## Searching crystals of space group P2_1/c for a set Grüneisen parameter

Among 9 crystals of space group P2_1/c, the aim was a Grüneisen parameter of 1.185 to within 0.020. Each candidate was calculated in turn with PBEsol in VASP 6.6.1. From earlier calculations, the candidates had the following values of Debye temperature:

```
candidate  elastic Debye temperature (K)
FeAsS                                612
HfO2                                 471
CdP4                                 338
OsAsS                                455
TiO2                                 736
OsP4                                 548
ZrO2                                 576
HfS2                                 312
RuP4                                 624
```

Earlier results for crystals of space group P2_1/c showed that those with a higher Debye temperature mostly had a larger Grüneisen parameter, and this guided the choice.

We started with FeAsS, which gave 1.398.

The value exceeded the target, so we moved to a lower Debye temperature and took HfO2 (471 K), which gave 1.136.

Since the result was too low, we chose OsP4, with a higher Debye temperature of 548 K. It gave 1.178.

It met the target of 1.185, so no further crystals were examined.